**Worked example: tuning the band gap of KMgSb (P4/nmm) through the biaxial strain in the (110) plane**

The task in this exercise is to find the biaxial strain in the (110) plane that brings the band gap of KMgSb (P4/nmm) to 1.163 eV, to within 0.007 eV, using LDA as implemented in VASP. Calculations are available only at the following settings: -4.5, -3, -1.5 and 0 %.

We begin at 0 % and obtain 1.259 eV. Our first choice was an extreme setting, and it produced a value that is too high. Only one side of the range is left to search. Running −1.5 % gives 1.214 eV. Drawing a straight line through the last two points gives an estimate of about −3.2 %. We run the nearest setting, −3 %, and get 1.167 eV. With 1.167 eV at −3 %, the target is met. In total, three runs were needed.